For KClO4 (F-43m), the pressure is to be found at which the lattice parameter a comes to 7.217 Å ± 0.020 Å. Each setting is calculated with SevenNet-0+D3(BJ) in SevenNet 0.13.0. We can perform runs at 0, 1.5, 3 and 4.5 GPa, but at no other settings.

Run 1 is made at 0 GPa. It gives 7.487 Å.

The present result is too high, and pressure usually shortens the lattice parameters. This points to 3 GPa as the next setting. There the value comes out at 7.218 Å.

This value satisfies the tolerance, so the protocol stops at this point.